Tuning the density of NbS (NiAs type) by strain along [1-100] under uniaxial stress

Calculations with r2SCAN in the unnamed code were used to determine the strain along [1-100] under uniaxial stress for which NbS (NiAs type) reaches a density of 6.58 g/cm³, within 0.01 g/cm³. Calculations are available only at -3, -1.5, 0, +1.5 and +3 %, so the answer is limited to these settings.

Starting at 0 %, we obtain 6.65 g/cm³. It is known that stretching a crystal usually lowers its density. As the value so far is too high, the search turned to +1.5 %, where the result was 6.61 g/cm³. From a straight line through the two latest points, the target should lie at about +2.6 %. The closest setting, +3 %, gives 6.58 g/cm³. With this the target of 6.58 g/cm³ is met within the tolerance, and the search is complete.